This section determines the biaxial strain in the (0001) plane that gives NiAs2O6 (P-31m) a density of 5.39 g/cm³, within 0.01 g/cm³, from MACE-MPA-0 calculations in MACE. The available settings are limited to -1, 0, +1 and +2 %.

We start at 0 % and obtain 5.47 g/cm³. We know that stretching a crystal usually lowers its density. As the present value is too high, the search continues with +2 % and obtains 5.33 g/cm³.

From a straight line through the two most recent runs, the target lies at roughly +1.1 %. At +1 %, the closest available setting, we find 5.40 g/cm³. The search therefore ends after three runs, since the result falls within the tolerance.